## Search over thickness of a film with (11-20) faces for a wanted surface energy in CoCu2Ag (P3m1)

Goal: the thickness of a film with (11-20) faces at which CoCu2Ag (P3m1) has a surface energy of 1.378 J/m², within 0.010 J/m². Calculations with PET-OMat-S in UPET. Settings other than 3.9, 5.2, 6.5 and 7.8 Å cannot be run.

The first setting, 7.8 Å, gives 1.172 J/m².

With the first run at an end of the range and its value too low, only one direction is left. Running 5.2 Å gives 1.262 J/m².

The last step helped but fell short, so 3.9 Å is next, giving 1.378 J/m².

This is within tolerance, and the search ends after three runs.

Each run made so far appears below, in the order it was made.

| thickness (Å) | surface energy (J/m²) |
|---|---|
| 7.8 | 1.172 |
| 5.2 | 1.262 |
| 3.9 | 1.378 |